One of 14 crystals that contain lead is wanted whose minimum direct gap is 3.20 eV within 0.10 eV. The minimum direct gap comes from HSE06@PBE runs in GPAW 26.7.0, one crystal per run. Relaxation of the structures had been done earlier, with PBE. The mean atomic mass of each candidate is already known:

| candidate | structure | mean atomic mass (u) |
|---|---|---|
| PbZrO3 | I4/m | 69 |
| SrPbTe2 | R-3m | 138 |
| NbInPb2O6 | Amm2 | 72 |
| NbGaPb2O6 | P4/mmm | 67 |
| PbCO3 | Pnma | 53 |
| SrHf2PbO6 | Amm2 | 75 |
| Pb2SeS | P4/mmm | 131 |
| CsInPb2F6 | R3 | 78 |
| Pb4TeSe2S | Pm | 143 |
| TaPbAsO6 | P312 | 62 |
| ZrHfPb2O6 | Pmm2 | 78 |
| GePbB2O6 | R-3 | 40 |
| SnPb2O4 | P4_2/mbc | 85 |
| TaInPb2O6 | P4/mmm | 81 |

Among crystals that contain lead, a higher mean atomic mass has mostly gone with a smaller minimum direct gap in earlier results, and the search uses this. GePbB2O6 comes first and gives 5.65 eV. The result is above the target. We move to a higher mean atomic mass and take SnPb2O4 (85 u), which gives 3.19 eV. This is the crystal that was looked for. Total: two runs.